This section identifies a crystal among 13 crystals of space group Pm that contain oxygen whose density equals 10.7 g/cm³ within 0.2 g/cm³. Each candidate is calculated in turn with PBEsol in VASP. The candidates and their known mean atomic mass are as follows.

```
candidate,mean atomic mass (u)
MgBe3O4,14
La8Se3N4O3,81
Cs2AsPH4O8,31
MgSn3O4,56
MgSc2Al2CdO8,29
ZnCdCu2O4,46
Sc2Zn2AlGaO8,32
TaNb3O10,44
TiTaNb2O8,45
MoSnO5,42
Ta2NbPO2,86
ZrSnPb2O6,72
Ge2SeSO6,35
```

In earlier results for crystals of space group Pm that contain oxygen, crystals with a higher mean atomic mass mostly show a higher density. The search relies on this trend.

The search begins with MgSc2Al2CdO8, which yields 4.3 g/cm³.

Since the result is too low, the next candidate has a higher mean atomic mass. Ta2NbPO2 (86 u) gives 10.8 g/cm³.

This crystal fulfils the criterion, which concludes the search.